To find the biaxial strain in the (10-10) plane that brings the strain normal to the plane of Y2GaInO6 (P-6m2) to 1.1 % (within 0.1 %), I ran a series of PBEsol calculations with VASP 6.6.1. For this one, runs can be done at -1, -0.5, +0.5 and +1 % and nowhere in between.

The run at +0.5 % is the starting point, and it yields −0.5 %.

At this point the result is too low. The physics helps here: a crystal that is stretched in a plane usually gets thinner across it. So −1 % is the sensible next step, and it returns 1.1 %. The result is within the tolerance around the target, which ends the search after two runs.